Using UPET 0.3.1 with PET-OMat-S, a series of runs for Zn4Hg4SeS7 (P3m1) was made to locate the strain along [0001] under uniaxial stress that gives a density of 5.97 g/cm³ to within 0.01 g/cm³. Runs are restricted to -4.5, -3, -1.5 and 0 %.

A value of 5.93 g/cm³ is obtained in the first run, at 0 %.
So far the result is too low, and stretching a crystal usually lowers its density. The search therefore moves to −1.5 %, where the value is 5.97 g/cm³.
That is close enough to 5.97 g/cm³, and the search concludes after two runs.